### Looking through films that contain zinc to match a required surface energy

The task was to find which of 16 films that contain zinc had a surface energy of 1.10 J/m², within 0.04 J/m². The surface energy was calculated with HSE06 in the unnamed plane-wave code for one candidate at a time. The table below lists the mean nearest-neighbour distance of each candidate, taken from earlier calculations.

<table>
<tr><th>candidate</th><th>crystal structure</th><th>film</th><th>mean nearest-neighbour distance (Å)</th></tr>
<tr><td>ZnAl4As4Se(11-20)</td><td>R3m</td><td>6.0 Å</td><td>2.4158</td></tr>
<tr><td>Mg2Zn3TeSe4(11-20)</td><td>R3m</td><td>6.2 Å</td><td>2.4742</td></tr>
<tr><td>Zn2Cd2SeS3(11-20)</td><td>R3m</td><td>8.0 Å</td><td>2.3839</td></tr>
<tr><td>ZnAlPS(11-20)</td><td>R3m</td><td>13.4 Å</td><td>2.3080</td></tr>
<tr><td>TiZnO3(10-11)</td><td>R-3</td><td>8.4 Å</td><td>1.8490</td></tr>
<tr><td>Zn4BeTe2Se3(100)</td><td>Imm2</td><td>4.0 Å</td><td>2.3727</td></tr>
<tr><td>ZnCd2Hg2S5(010)</td><td>Cm</td><td>6.1 Å</td><td>2.4163</td></tr>
<tr><td>Ba3ZnN2O(110)</td><td>P4/mmm</td><td>5.7 Å</td><td>2.2323</td></tr>
<tr><td>MgZn2Hg2Te5(100)</td><td>I-4m2</td><td>8.9 Å</td><td>2.6858</td></tr>
<tr><td>Zn2GeSnAs4(100)</td><td>I-4</td><td>5.7 Å</td><td>2.4385</td></tr>
<tr><td>ZnCd4Te4Se(100)</td><td>I-4m2</td><td>6.7 Å</td><td>2.6979</td></tr>
<tr><td>SrZnO2(010)</td><td>Pnma</td><td>5.0 Å</td><td>1.9977</td></tr>
<tr><td>HgZnTe2(110)</td><td>I-42d</td><td>11.1 Å</td><td>2.6706</td></tr>
<tr><td>ZnGeO3(001)</td><td>Pnma</td><td>7.5 Å</td><td>1.8904</td></tr>
<tr><td>ZnP2(100)</td><td>Pna2_1</td><td>9.2 Å</td><td>2.2316</td></tr>
<tr><td>LaZnPO(101)</td><td>P4/nmm</td><td>7.3 Å</td><td>2.3323</td></tr>
</table>

The choice was guided by earlier results for films that contain zinc, in which a larger mean nearest-neighbour distance was mostly found together with a lower surface energy.

The first candidate was LaZnPO(101), with a calculated surface energy of 0.81 J/m². The value was too low. The next candidate therefore had a smaller mean nearest-neighbour distance: ZnP2(100), with 2.2316 Å, which gave 0.53 J/m². The result for ZnP2(100) moved away from the target, against the rule of thumb, which showed that the mean nearest-neighbour distance was not all that mattered. The search continued. Because the result was too low, the search turned to a smaller mean nearest-neighbour distance. TiZnO3(10-11), with a mean nearest-neighbour distance of 1.8490 Å, gave 1.11 J/m². The result was within the tolerance, so this crystal was the one looked for.